### Target maximum zone-centre phonon frequency without LO shift among crystals with the Heusler structure

It is to be determined which of 11 crystals with the Heusler structure reaches a maximum zone-centre phonon frequency without LO shift of 164.32 cm⁻¹, with a tolerance of 7.00 cm⁻¹. The calculations are run one candidate at a time in VASP, with PBEsol. The table below gives the known mean atomic mass of every candidate.

```
candidate  mean atomic mass (u)
LiSnPb2                     135
FeCoNi2                      58
ScCdAg2                      93
LiZrPt2                     122
ZrCdAg2                     105
MnAlCd2                      77
Zn2AgAu                     109
KLi2Sb                       44
Li2LaIn                      67
LuInPd2                     126
AlGaCo2                      54
```

Previous calculations on crystals with the Heusler structure mostly show a lower maximum zone-centre phonon frequency without LO shift for those with a higher mean atomic mass. The search was guided accordingly.

A first calculation for LiZrPt2 yields 377.14 cm⁻¹. Too high a value is found, so the search moves to a higher mean atomic mass. For LiSnPb2, with 135 u, 165.98 cm⁻¹ is obtained. With this, the sought crystal is found, and no further candidates were calculated.